Aim of these runs: find the biaxial strain in the (001) plane at which the mean nearest-neighbour distance of CsAuBr3 (I4/mmm) comes to 2.7578 Å within 0.0007 Å. Method: r2SCAN, program: VASP. The settings available to me are -2.4, -1.6, -0.8 and 0 %, and no others.

Run 1, at 0 %, gives 2.7625 Å.

The value so far is too high. Since stretching a crystal usually moves its atoms apart, I moved to -0.8 %, which gives 2.7576 Å. That is within the tolerance, so I stop here after two runs.